### Searching crystals that contain hydrogen for a wanted band gap

Here we search among crystals. There are 13 crystals that contain hydrogen to choose from. We want a band gap of 2.2 eV (within 0.2 eV). Each calculation uses the unnamed code with PBEsol and covers one candidate. Each candidate's mean atomic mass is known in advance. The table gives it:

| candidate | structure | mean atomic mass (u) |
|---|---|---|
| H4NF | P6_3mc | 6.17 |
| HCl | I4mm | 18.23 |
| Sr2H3I | P-3m1 | 50.86 |
| Sr2NH | R-3m | 47.56 |
| Ta2H | C222 | 120.97 |
| Cs2AlTlH6 | Fm-3m | 50.32 |
| NaH2N | Fddd | 9.75 |
| AlOOH | Pmn2_1 | 15.00 |
| NaHI | P4/nmm | 50.30 |
| Sr2RuH6 | Fm-3m | 31.37 |
| SrHI | P4/nmm | 71.84 |
| Lu2MgH6 | P-3m1 | 42.25 |
| NH4I | P4/nmm | 24.16 |

Here a rule from crystals that contain hydrogen helps. As the mean atomic mass goes up, the band gap mostly goes down in these crystals. We choose accordingly.

Our first calculation is for NaHI. It gives 0.0 eV. Since the value is too low, a crystal with a lower mean atomic mass is chosen next. This is HCl, with 18.23 u, and it gives 5.0 eV. From a straight line through the last two results, we expect the target near a mean atomic mass of 36.19 u. Among those left, Sr2RuH6 is nearest, with 31.37 u. There we get 2.1 eV. That is our crystal. In total we made three runs.